At what share of S replaced by Se does the band gap of BiSbS3 (single layer) come to 1.054 eV, within 0.002 eV? To find out, calculations were run with HSE06@PBE in GPAW. The atomic positions and cell shapes were optimized in advance with another method, PBE. Calculations are available only at the settings 0, 33.3, 50, 83.3 and 100 %.

At 83.3 %, the first calculation yields 1.061 eV.

Since the result is too high and its dependence on the setting is not yet known, a second calculation is made at 100 %, giving 1.050 eV. Between the neighbouring settings 83.3 % and 100 %, the result passes the target of 1.054 eV, but neither setting gives a value within the tolerance. The closest result, 1.050 eV, belongs to 100 %. A linear estimate between the two puts the target at about 94 %.